The goal here is to find the strain along [001] under uniaxial stress at which TaAl (P4/mmm) has a minimum optical phonon frequency of 198 cm⁻¹, within 1 cm⁻¹. We answer this with PBE, using CP2K 2026.2. Keep in mind that the settings are fixed in advance. Only -1, 0, +1 and +2 % can be used.

As a starting point, we take 0 %. The result is 208 cm⁻¹.

That is too high. To find out which way to move, a second run at +2 % is needed. It gives 198 cm⁻¹. This meets the tolerance, and the search finishes.